**Screening crystals that contain iridium by density**

We now seek, among 14 crystals that contain iridium, a crystal with a density of 9.10 g/cm³, allowing 0.50 g/cm³. The density is obtained with LDA in VASP for one candidate after another.

The following table lists the known mean atomic mass of every candidate.

```
candidate         structure  mean atomic mass (u)
IrO2                 rutile                    75
IrTc                WC type                   145
LaIrSi                P2_13                   120
Ga3Ir              P4_2/mnm                   100
Pt3Ir            Cu3Au type                   194
SrIrO3     cubic perovskite                    66
Ba2IrO6F              Fm-3m                    58
IrMo                   Pmma                   144
IrTc              CsCl type                   145
SrIrSe3    cubic perovskite                   103
Nb3Ir5                 R-3m                   155
RhIr3            Cu3Au type                   170
AlIr              CsCl type                   110
Ir2P           antifluorite                   138
```

Within crystals that contain iridium, earlier results show a higher mean atomic mass mostly paired with a higher density, and this is what guides the choice here.

Starting with RhIr3, we find a density of 20.49 g/cm³.

To bring the value down, we move to a lower mean atomic mass and take IrO2, at 75 u. The calculation gives 11.95 g/cm³.

The result lies above the target. We therefore turn to a crystal with a lower mean atomic mass, namely Ba2IrO6F (58 u), and obtain 7.73 g/cm³.

A straight line through the last two points meets the target at a mean atomic mass of about 64 u. The nearest candidate left, SrIrO3 with 66 u, gives 9.00 g/cm³.

Its result lies within the tolerance of the target, so this is the crystal sought, found after four runs.